### Films with (010) faces with a specified ionisation energy

Which of the 14 films with (010) faces has an ionisation energy of 5.78 eV, to within 0.10 eV? Calculations with PBE0@PBE in GPAW 26.7.0 answer this, taking one candidate at a time. The geometries were taken from a prior relaxation with PBEsol.

The table lists the band gap of each candidate as obtained in earlier calculations.

| candidate | crystal structure | film | band gap (eV) |
|---|---|---|---|
| MgSiN2(010) | Pna2_1 | 6.5 Å | 4.678 |
| Si2N2O(010) | Cmc2_1 | 8.3 Å | 5.231 |
| Si5Ge(010) | Imm2 | 17.4 Å, H-capped | 2.025 |
| SnS(010) | Pnma | 8.0 Å | 2.303 |
| GaAlN2(010) | Pmc2_1 | 16.3 Å | 4.393 |
| Zn3CdO4(010) | Cm | 6.6 Å | 3.437 |
| ZnSb(010) | Pbca | 3.8 Å | 2.081 |
| CaZnF4(010) | Cmmm | 10.6 Å | 7.633 |
| Mg2ZnHg2Te5(010) | Cm | 4.5 Å | 3.380 |
| Li4TaAlO6(010) | Amm2 | 15.5 Å | 5.881 |
| AlGa2AsP2(010) | Cm | 3.9 Å | 3.318 |
| Ta2O5(010) | Cmmm | 19.5 Å | 3.445 |
| LiAsSe2(010) | Cc | 5.4 Å | 2.441 |
| Zn2Cd2TeSe3(010) | Cm | 4.2 Å | 3.967 |

For films with (010) faces, earlier results indicate that the ionisation energy is mostly higher where the band gap is larger. The search uses this as a guide.

The first candidate is MgSiN2(010), with an ionisation energy of 6.71 eV. Too high. Next: Ta2O5(010), with a smaller band gap (3.445 eV). Result: 7.21 eV. Contrary to the guide, Ta2O5(010) moves the result away from the target. The band gap is therefore not the only factor, and the search goes on. Since the value lies above the target, Si5Ge(010) is chosen for its smaller band gap of 2.025 eV. It yields 5.20 eV. A straight line through the last two results puts the target at a band gap of about 2.435 eV. Of the crystals left, LiAsSe2(010) comes nearest, with 2.441 eV, and gives 6.17 eV. A linear estimate gives about 2.274 eV for the band gap required. Among the candidates not yet calculated, SnS(010) is closest at 2.303 eV. Its result is 5.85 eV. This is the crystal sought. The search is complete after five runs.